# Search among crystals that contain scandium for a target band gap

Using VASP 6.6.1 and AM05, the band gap is calculated for candidates from a set of 12 crystals that contain scandium, one at a time, until a value within 0.20 eV of 1.33 eV is found. The crystal structures were relaxed beforehand with PBE. Each candidate is listed with its mean atomic mass, which does not need to be calculated.

```
candidate   structure  mean atomic mass (u)
ScTaFe3Pt3      P-4m2                 122.3
LaSc2GaO6          R3                  39.5
YSc5N6           C2/m                  33.1
Sc2Si3N4O3    P-42_1m                  23.2
ScGaN2           R-3m                  35.7
Sc2GeTe4        I-4m2                  96.1
ScPb2SbO6        Imm2                  67.7
YSc2Al3N6          Cm                  28.7
YScInN3          I4mm                  48.5
ScInN2           R-3m                  46.9
Sc2In        P6_3/mmc                  68.2
Sc2SiGeO7          Cm                  27.5
```

Selection rule, valid for crystals that contain scandium: a higher mean atomic mass mostly indicates a smaller band gap, according to earlier results. Candidate 1: YScInN3. Calculated band gap: 0.61 eV. To raise the result, ScGaN2 is chosen, whose mean atomic mass is lower (35.7 u). Its value is 1.37 eV. The result agrees with the target of 1.33 eV within the tolerance. This crystal is therefore the one sought, found after two runs.